Target maximum zone-centre phonon frequency without LO shift within crystals with the rock-salt structure

Among 10 crystals with the rock-salt structure, one with a maximum zone-centre phonon frequency without LO shift of 178.40 cm⁻¹, within 9.00 cm⁻¹, is sought. Each candidate gets its own PET-OMAD-S calculation in UPET.

Known volume per atom of the candidates, taken from earlier calculations:

| candidate | volume per atom (Å³) |
|---|---|
| ZnO | 9.7 |
| InN | 12.6 |
| InSb | 27.4 |
| ScS | 17.0 |
| InAs | 22.6 |
| ScAs | 19.8 |
| InP | 20.4 |
| YTe | 27.9 |
| BaO | 20.9 |
| ZrP | 17.9 |

For crystals with the rock-salt structure, earlier calculations found a lower maximum zone-centre phonon frequency without LO shift mostly where the volume per atom is larger. The next candidate is picked on that basis.

1. First candidate: ScAs, with a maximum zone-centre phonon frequency without LO shift of 235.23 cm⁻¹.
2. The value lies above the target. A larger volume per atom is called for, and BaO, at 20.9 Å³, gives 85.33 cm⁻¹.
3. A straight line through the last two results puts the target at a volume per atom of about 20.2 Å³. Of those left, InP comes nearest (20.4 Å³) and gives 171.88 cm⁻¹.

That matches the target of 178.40 cm⁻¹ within the tolerance. Search done after three runs.